**Choosing among crystals that contain gallium by effective electron mass**

We search 10 crystals that contain gallium for an effective electron mass of 0.06 mₑ, with a tolerance of 0.01 mₑ, calculating one candidate at a time with PBE+D3 in CP2K 2026.2. The crystal structures had been relaxed with PBE before these calculations were carried out.

The following table gives the band gap for each candidate, as found in earlier calculations.

\begin{tabular}{lrr}
\hline
candidate & structure & band gap (eV) \\
\hline
Al3GaO6 & R3 & 4.524 \\
AlGaInN3 & P3m1 & 0.773 \\
Al3GaIn2As6 & Cm & 0.498 \\
Al2Ga2Sb3As & C2 & 0.310 \\
Na2LiGa3Se3S3 & P31c & 0.951 \\
CaGa4O7 & C2/c & 2.486 \\
GaInS3 & Cm & 0.851 \\
GaIn5P6 & P31m & 0.567 \\
Al3Ga2InN6 & Cm & 2.024 \\
AlGa4In3N8 & Pm & 0.639 \\
\hline
\end{tabular}

Previous work on crystals that contain gallium shows that a larger band gap mostly comes with a larger effective electron mass, which gives us a sensible order in which to try the candidates. First, AlGaInN3 is calculated, giving an effective electron mass of 0.13 mₑ. To bring the value down, we pick a crystal with a smaller band gap: Al2Ga2Sb3As, at 0.310 eV. This gives 0.03 mₑ. A linear estimate from the last two results suggests a band gap of about 0.449 eV. Among those left, Al3GaIn2As6 is nearest, with 0.498 eV. Its result is 0.04 mₑ. The result is below the target, so we move to a crystal with a larger band gap. We choose AlGa4In3N8 (0.639 eV), which gives 0.09 mₑ. Since the value is too high, we try GaIn5P6, whose band gap is smaller at 0.567 eV. The result is 0.05 mₑ. This is the crystal we were looking for, so the search stops here.